The task is to find which of 10 films that contain molybdenum has a surface energy of 2.281 J/m², within 0.100 J/m². The surface energy is calculated one candidate at a time with PBE in the unnamed code.

Earlier calculations give the mean nearest-neighbour distance for every candidate, listed here:

```
candidate        crystal structure    film  mean nearest-neighbour distance (Å)
ReMoTe2S2(110)                Imm2  10.2 Å                                2.474
W2MoSi4Ge2(010)               Imm2  19.6 Å                                2.603
W3Mo(010)                     Cmmm   4.5 Å                                2.595
Sr2NiMoO6(100)                I4/m   5.6 Å                                1.956
W5Mo(010)                     Cmmm   4.5 Å                                2.615
WMoN(110)                     Imma   7.5 Å                                2.032
NbMo(010)                     Cmmm   6.9 Å                                2.738
TiMo2Si6(001)                 C222   6.5 Å                                2.521
WMoSi3Ge(010)                 Amm2   4.6 Å                                2.548
MoPbO4(001)                 I4_1/a  12.3 Å                                1.907
```

Among films that contain molybdenum, a larger mean nearest-neighbour distance has mostly gone with a higher surface energy in earlier results. I used that to guide the choice.

I started with W5Mo(010), which gives 3.043 J/m². Too high, so the next choice is a crystal whose mean nearest-neighbour distance is smaller. That is ReMoTe2S2(110), at 2.474 Å, and it comes out at 0.410 J/m². The last two results, joined by a straight line, reach the target at a mean nearest-neighbour distance near 2.574 Å. W3Mo(010) is the nearest remaining candidate, at 2.595 Å, and comes out at 2.981 J/m². Drawing a straight line through the last two points, the target should lie near a mean nearest-neighbour distance of 2.562 Å. The closest remaining candidate is WMoSi3Ge(010) at 2.548 Å, which gives 1.996 J/m². So the search ends here with no hit. It is worth seeing how that conclusion is reached. The results and the guiding rule together say the wanted crystal should have a mean nearest-neighbour distance between 2.548 Å and 2.595 Å, and when I checked the candidates we had not run yet, none of them fell between those values. The closest result was WMoSi3Ge(010)'s, at 1.996 J/m².